## Which of the crystals that contain gold has the density of states near the Fermi level we want?

Here we have 9 crystals that contain gold, and we look for one with a density of states near the Fermi level of 0.25 states/eV per atom, within 0.05 states/eV per atom. The density of states near the Fermi level is calculated for one candidate at a time with PW91 in SIESTA. Before these calculations, the crystal structures had been relaxed with a different method, PBE.

The table below lists the mean atomic mass of each candidate, which we already know.

| candidate | structure | mean atomic mass (u) |
|---|---|---|
| ZrMnInAu | P4mm | 114 |
| Ni3Au | Fm-3m | 93 |
| CuAuSn2 | Imm2 | 124 |
| Ag3Au | P6_3/mmc | 130 |
| Fe2Co3Au3 | Pmmm | 110 |
| V6AuSi | Pm-3 | 66 |
| MnAlAu2 | Heusler | 119 |
| Zr4CoAu | I422 | 103 |
| Cu2AuSn | Ama2 | 111 |

For crystals that contain gold, a higher mean atomic mass mostly goes with a lower density of states near the Fermi level, as earlier results show. That helps us decide which candidate to try.

We begin with ZrMnInAu, and the result is 0.73 states/eV per atom. The value is above the target. We move to a higher mean atomic mass and pick Ag3Au, with 130 u, which gives 0.28 states/eV per atom. So this is the crystal we were looking for, and the search stops here after two runs.